## A target bulk modulus among crystals of three elements

We have 10 crystals of three elements and want one with a bulk modulus of 117.6 GPa, give or take 7.0 GPa. The bulk modulus is obtained from MACE-MPA-0 calculations in MACE 0.3.16, for one candidate after another.

The following table collects the volume per atom of the candidates, as found in earlier calculations.

\begin{tabular}{lrr}
\hline
candidate & structure & volume per atom (Å³) \\
\hline
ZrSiC2 & P3m1 & 13.430 \\
CaMn2Se4 & spinel & 25.164 \\
In2PN & P3m1 & 20.605 \\
InCuAg2 & Pmm2 & 17.710 \\
HfSnTe4 & I-4 & 39.575 \\
ZrZn2Al & P4/mmm & 16.803 \\
Co3NiRu3 & R3m & 12.503 \\
Ga2In5As7 & R3m & 28.109 \\
TaVGe2 & R-3m & 16.646 \\
NbCrN2 & R-3m & 9.700 \\
\hline
\end{tabular}

The choice is guided by what earlier results show for crystals of three elements, namely that a larger volume per atom mostly comes with a lower bulk modulus. We start with TaVGe2, whose bulk modulus comes out as 135.1 GPa. Too high. The next candidate, InCuAg2, has a larger volume per atom (17.710 Å³) and gives 78.0 GPa. To bring the value up, we pick ZrZn2Al, whose volume per atom of 16.803 Å³ is smaller. This yields 120.3 GPa. That matches 117.6 GPa within the tolerance, so this crystal is the one sought, found after three runs.